### Tuning the lattice parameter b of ZrNbN2 (P4/mmm) by share of Nb replaced by Ti

The aim is the share of Nb replaced by Ti at which ZrNbN2 (P4/mmm) has a lattice parameter b of 4.541 Å, within 0.004 Å. Runs with SevenNet-0 in SevenNet are used to find it. Runs are available only at 0, 33.3, 66.7 and 100 %.

The run at 66.7 % comes first and gives 4.493 Å. Too low, but the direction is not yet known, so the next run is at 0 %. It gives 4.541 Å. This is within the tolerance. The search ends after two runs.